The goal is to find, among 10 films that contain fluorine, one with an ionisation energy of 6.53 eV ± 0.10 eV. Each candidate is calculated with r2SCAN in VASP 6.6.1.

For each candidate, the mean nearest-neighbour distance is already known from previous calculations:

| candidate | crystal structure | film | mean nearest-neighbour distance (Å) |
|---|---|---|---|
| CsSbF6(11-20) | R-3 | 3.8 Å | 2.04 |
| YOF(100) | P4/nmm | 5.7 Å | 2.24 |
| BaClF(100) | P4/nmm | 8.7 Å | 2.75 |
| ZnF2(001) | rutile | 6.3 Å | 1.92 |
| LuF3(11-20) | P-3m1 | 3.9 Å | 2.14 |
| NaMgF3(001) | Pnma | 8.0 Å | 2.00 |
| CsAsF6(11-20) | R-3 | 11.1 Å | 1.91 |
| BaNiF4(010) | Cmc2_1 | 21.6 Å | 2.09 |
| RbAsF6(11-20) | R-3 | 7.6 Å | 1.89 |
| SrF2(110) | fluorite | 4.1 Å | 2.38 |

Among films that contain fluorine, a larger mean nearest-neighbour distance has mostly gone with a lower ionisation energy in earlier results. The search uses this to pick candidates.

First, ZnF2(001) is calculated, giving an ionisation energy of 8.26 eV. That is too high, so a crystal with a larger mean nearest-neighbour distance comes next: LuF3(11-20), with a mean nearest-neighbour distance of 2.14 Å. It gives 9.19 eV. This runs against the rule of thumb. The result for LuF3(11-20) lies further from the target, so the mean nearest-neighbour distance does not tell the whole story. Since the value is too high, we choose SrF2(110), whose mean nearest-neighbour distance is larger at 2.38 Å. The result is 7.37 eV. Too high. The next candidate, BaClF(100), has a larger mean nearest-neighbour distance of 2.75 Å and gives 6.60 eV. This crystal meets the target of 6.53 eV within tolerance, so the search stops.